Choice of biaxial strain in the (10-10) plane for a target minimum direct gap in Al2SbP (R3m)

The biaxial strain in the (10-10) plane at which the minimum direct gap of Al2SbP (R3m) equals 0.229 eV, to within 0.004 eV, is found by calculations in FLEUR with LDA (VWN). The structures used here are those relaxed with PBEsol. The calculations are restricted to the settings -1.5, -1, -0.5 and 0 %.

A first calculation at 0 % returns 0.312 eV.

The first run used a setting at one end of the range, and its value was too high. Only settings on one side remain, so the next run uses -0.5 %. It gives 0.290 eV.

The linear estimate from the last two runs is about -1.89 %. The next run is at the nearest setting, -1.5 %, and gives 0.229 eV.

The deviation from the target 0.229 eV is within the tolerance. The search ends here.

For reference, the runs are tabulated here in the order in which they were carried out.

| strain (%) | minimum direct gap (eV) |
|---|---|
| 0 | 0.312 |
| -0.5 | 0.290 |
| -1.5 | 0.229 |